Target band gap for CsPbBr3 (cubic perovskite): search over pressure

For CsPbBr3 (cubic perovskite), the pressure giving a band gap of 2.25 eV within 0.02 eV is located by calculations with HSE06 in PySCF 2.15.1. The crystal structures had been relaxed beforehand with PBE. Calculations are available only at the following settings: 0, 0.5, 1 and 2 GPa.

A first calculation at 0 GPa gives 2.34 eV.

The first run used the extreme setting at one end of the available range, and its value was already too high. Only settings on one side of it could therefore bring the value down, and the next run used 0.5 GPa, which gave 2.24 eV. This lies within the tolerance of the target value, and the search ends here.